# Which of the crystals that contain barium has the wanted formation energy

Target formation energy: -2.04 eV/atom, within 0.10 eV/atom. Candidates: 11 crystals that contain barium. Calculated one by one, r2SCAN, VASP 6.6.1. Volume per atom of the candidates, from earlier calculations:

```
candidate             volume per atom (Å³)
Ba2ZrTiS6 (Fm-3m)                    23.85
Ba2ZrTiSe6 (Fm-3m)                   27.39
BaAsF (Cmcm)                         23.97
Ba3In2O6 (I4/mmm)                    17.42
Ba2Si (antifluorite)                 43.19
BaPtSn (P2_13)                       30.44
Ba3Nb2O8 (R-3m)                      17.41
BaTiTe3 (P6_3/mmc)                   32.60
BaSrHf2O6 (P4/mmm)                   14.13
BaCaZr2O6 (Cmcm)                     14.03
BaPtGe (P2_13)                       26.09
```

Earlier results on crystals that contain barium: volume per atom and formation energy mostly rise together. A larger volume per atom usually means a higher formation energy. This guides which candidate to try. First candidate: BaSrHf2O6. Formation energy: -3.74 eV/atom. Too low a result points to a larger volume per atom, and Ba2ZrTiSe6, at 27.39 Å³, is calculated next, yielding -1.77 eV/atom. Linear estimate for volume per atom: 25.57 Å³. BaPtGe is closest among those left, with 26.09 Å³. Value -1.03 eV/atom. BaPtGe breaks the trend. Cannot rely on volume per atom alone. Search goes on. Over target, so smaller volume per atom next. Candidate Ba3Nb2O8, volume per atom 17.41 Å³. Result: -3.22 eV/atom. From the last two results, a straight line points to a volume per atom of about 22.09 Å³. Ran Ba2ZrTiS6 (23.85 Å³): -2.01 eV/atom. This is the one. We stop here.